There are 15 crystals of space group P3m1 to choose from. We look for one with a phonon-limited resistivity at 300 K of 18.2 μΩ cm, within 1.0 μΩ cm. The phonon-limited resistivity at 300 K is calculated with PBEsol in the unnamed code, one candidate at a time. The table below lists the Drude plasma energy of each candidate from earlier calculations.

| candidate | Drude plasma energy (eV) |
|---|---|
| InAuPd2 | 5.5 |
| In2AuPd2 | 6.4 |
| In2Cu2Au | 6.8 |
| Pt2RhIr | 6.7 |
| CuPtIrRu | 6.3 |
| In3NiCu | 5.7 |
| WMoC | 6.8 |
| TaVMoP3 | 3.4 |
| HfTiWC3 | 4.3 |
| NbVCO | 3.5 |
| Al2Cu3Ag | 7.3 |
| NbMoN | 6.5 |
| HfTi2CN2 | 6.0 |
| Zr2TaC2N | 5.4 |
| ZrHf2C2N | 5.4 |

We know something about crystals of space group P3m1 from earlier results. When their Drude plasma energy rises, their phonon-limited resistivity at 300 K mostly falls. So a candidate with a higher Drude plasma energy likely has a lower phonon-limited resistivity at 300 K.

We start with NbMoN. The result is 29.1 μΩ cm.

The result is above the target. The next candidate should have a higher Drude plasma energy. We take Al2Cu3Ag, whose Drude plasma energy is 7.3 eV. It gives 6.5 μΩ cm.

The last result is too low. We therefore try In2Cu2Au, whose Drude plasma energy of 6.8 eV is lower. This gives 7.8 μΩ cm.

This is too low. So we pick a crystal with a lower Drude plasma energy: Pt2RhIr, with 6.7 eV. It gives 13.1 μΩ cm.

Look at the range of Drude plasma energy that the search points to. It runs from 6.5 eV to 6.7 eV. This range follows from the results so far and from the rule that guided the search. None of the remaining candidates lies in it. Of all crystals tried in the four runs, Pt2RhIr came nearest, at 13.1 μΩ cm. So the search ends without finding the wanted crystal.